Task: among 11 films that contain carbon, find one with a net spin moment per atom of 0.120 μB ± 0.030 μB. Candidates are calculated one by one with r2SCAN in the unnamed code. Relaxation of the structures had been done with PBEsol in advance. Values of density of states near the Fermi level for the candidates are known from earlier calculations and are given in the following table.

<table>
<tr><th>candidate</th><th>crystal structure</th><th>film</th><th>DOS within 0.2 eV of the Fermi level (states/eV per atom)</th></tr>
<tr><td>Zr3TiW2C6(11-20)</td><td>–</td><td>9 Å, Ti at the surface</td><td>0.33</td></tr>
<tr><td>ThFe2SiC(100)</td><td>Cmcm</td><td>7.7 Å</td><td>0.63</td></tr>
<tr><td>TaWMo3C5(010)</td><td>–</td><td>14 Å, Ta at the surface</td><td>0.21</td></tr>
<tr><td>Cr2GaC(10-10)</td><td>P6_3/mmc</td><td>9.8 Å</td><td>0.55</td></tr>
<tr><td>Ti2Ta4C3(10-10)</td><td>–</td><td>8 Å, Ti at the surface</td><td>0.48</td></tr>
<tr><td>YMn2GeC(100)</td><td>Cmcm</td><td>7.4 Å</td><td>0.50</td></tr>
<tr><td>VWMo3C5(010)</td><td>–</td><td>14 Å, V at the surface</td><td>0.23</td></tr>
<tr><td>MnCoTeC(100)</td><td>Pmn2_1</td><td>8.8 Å</td><td>0.42</td></tr>
<tr><td>Ti3CrCN3(010)</td><td>Cm</td><td>4.5 Å</td><td>0.43</td></tr>
<tr><td>Ta4V2C3(10-10)</td><td>–</td><td>8 Å, V at the surface</td><td>0.50</td></tr>
<tr><td>Ta2Nb3VC3(11-20)</td><td>–</td><td>9 Å, V at the surface</td><td>0.43</td></tr>
</table>

The selection was guided by earlier results for films that contain carbon, according to which those with a higher density of states near the Fermi level mostly have a larger net spin moment per atom. For Ta2Nb3VC3(11-20), taken first, the net spin moment per atom is found to be 0.194 μB. This is too high, so a crystal with a lower density of states near the Fermi level is taken next: MnCoTeC(100), with 0.42 states/eV per atom. It gives 0.617 μB. MnCoTeC(100) does not follow the rule of thumb: its result moved away from the target. Factors besides the density of states near the Fermi level matter. Search continued. To bring the value down, TaWMo3C5(010) is calculated (density of states near the Fermi level 0.21 states/eV per atom, lower): 0.098 μB. This crystal is the one sought, and the search ends here.